This search determines the biaxial strain in the (100) plane that gives ZrSi5N8 (Pm) a minimum direct gap of 3.98 eV within 0.01 eV. Each run is an HSE06@PBE calculation in GPAW 26.7.0. Before the present calculations, each structure was relaxed with PBE. No runs can be made at settings other than -2.4, -1.6, -0.8 and 0 %.

The search begins at 0 %, which gives 4.08 eV. The first run used the setting at one end of the range. Its value was too high. Only settings on one side are left, so -1.6 % is next. It gives 3.98 eV. This meets the target within the tolerance. The search ends after two runs.